The aim is a crystal among 12 crystals that contain titanium whose density of states near the Fermi level is 1.827 states/eV per atom, within 0.040 states/eV per atom. The density of states near the Fermi level is obtained with PBE in VASP for one candidate after another. The following values of mean nearest-neighbour distance come from earlier calculations on the candidates.

| candidate | structure | mean nearest-neighbour distance (Å) |
|---|---|---|
| Ti2CoCu | P4/mmm | 2.60 |
| Ti4CN3 | C2/m | 2.12 |
| TiFeCoNi | P4mm | 2.48 |
| Ti2TaAlW4 | P4/mmm | 2.76 |
| Ti2TaMoSi4 | Pmm2 | 2.62 |
| Hf3TiC4 | Cmmm | 2.27 |
| Zr3TiN4 | P4/mmm | 2.21 |
| Ti4Si3Ge | R3 | 2.61 |
| TiTaS2 | Imm2 | 2.50 |
| LuTiSO2 | P4/mmm | 2.18 |
| TiTa2Si4Ge2 | C2 | 2.59 |
| TiTe | rock salt | 2.85 |

The choice among crystals that contain titanium is guided by earlier results. Within crystals that contain titanium, a larger mean nearest-neighbour distance mostly comes with a higher density of states near the Fermi level. Ti2TaMoSi4 comes first and gives a density of states near the Fermi level of 0.438 states/eV per atom. This is too low, so a crystal with a larger mean nearest-neighbour distance is next: TiTe, at 2.85 Å. It gives 1.809 states/eV per atom. The crystal matches the target of 1.827 states/eV per atom. The search ends after two runs.